## Searching crystals of space group I-4m2 for a given estimated Vickers hardness

A crystal is sought among 11 crystals of space group I-4m2 whose estimated Vickers hardness lies within 0.08 GPa of 5.12 GPa. The candidates are calculated in turn with PET-OMAD-S, run in UPET.

Earlier calculations have already determined the volume per atom of each candidate. These values are listed here.

```
candidate,volume per atom (Å³)
Ge5Sn,24.666
Al2GaAs2P,21.985
AlIn2P3,23.614
Al5As2P3,21.393
Ga3SbAs2,24.567
AlIn4As5,27.098
AlIn6As7,27.428
AlB2As3,16.414
AlIn2AsP2,24.457
Ga2InSbAs2,26.447
GaIn4Sb5,33.354
```

For crystals of space group I-4m2, earlier results suggest that a larger volume per atom usually comes with a lower estimated Vickers hardness, so the choice follows that trend.

The first candidate is GaIn4Sb5. Its estimated Vickers hardness comes out as 3.00 GPa.

The value is too low. Moving to a smaller volume per atom, we calculate AlIn6As7, whose volume per atom is 27.428 Å³, and obtain 3.95 GPa.

Linear estimate from the last two results: the target should lie at a volume per atom near 20.130 Å³. The closest remaining candidate is Al5As2P3, with 21.393 Å³. Its result is 6.02 GPa.

From a linear estimate, the target corresponds to a volume per atom of roughly 24.017 Å³. We therefore calculate AlIn2P3, whose volume per atom of 23.614 Å³ is nearest to this, and obtain 5.09 GPa.

After four runs, AlIn2P3 is found to meet the target with 5.09 GPa.